Search for a prescribed shear modulus among crystals that contain zirconium

Among 12 crystals that contain zirconium, we seek one with a shear modulus of 58 GPa ± 3 GPa, computing candidates in turn with SevenNet-l3i5+D3(BJ) using SevenNet.

From earlier calculations, the candidates have the following formation energies:

| candidate | structure | formation energy (eV/atom) |
|---|---|---|
| ZrGeO4 | I4_1/amd | -2.5593 |
| ZrHf3O8 | P1 | -3.5702 |
| ZrHfSiGeO8 | I-4m2 | -2.9044 |
| Zr2HfSe6 | C2/m | -1.3260 |
| Zr3Hf2O10 | R-3m | -3.4339 |
| ZrO2 | P4_2/nmc | -3.3781 |
| ZrZnO3 | R3c | -2.5383 |
| Zr2NiPtGe2 | P-4m2 | -0.8844 |
| ZrHfO4 | I4_1/a | -3.4776 |
| Zr3HfS8 | R-3m | -1.6394 |
| Zr2Se3S | P3m1 | -1.3947 |
| ZrSe2 | CdI2 type | -1.3177 |

Earlier results show that crystals that contain zirconium with a higher formation energy mostly have a lower shear modulus. The selection follows this trend. The calculation begins with Zr2HfSe6 and yields 21 GPa. Too low. A lower formation energy is needed, so ZrGeO4 (formation energy -2.5593 eV/atom) is calculated, giving 80 GPa. The result exceeds the target. Next is Zr2Se3S, with a higher formation energy of -1.3947 eV/atom, which yields 22 GPa. This is too low, so a crystal with a lower formation energy follows: ZrZnO3 (-2.5383 eV/atom), giving 60 GPa. The search stops here: this is the crystal sought.